This search concerns SrTi2PbO6 (Pmm2): which biaxial strain in the (010) plane brings its density to 6.67 g/cm³, within 0.01 g/cm³? Each run is a calculation with PBEsol in VASP 6.6.1. The runs are restricted to the settings -2.25, -1.5, -0.75 and 0 %. Intermediate values cannot be computed.

At −0.75 %, the first calculation yields 6.73 g/cm³.
As stretching a crystal usually lowers its density, and the present result is too high, the setting 0 % lies on the appropriate side. Its run gives 6.66 g/cm³.
The target is 6.67 g/cm³, and this result falls within the tolerance. The search ends after two runs.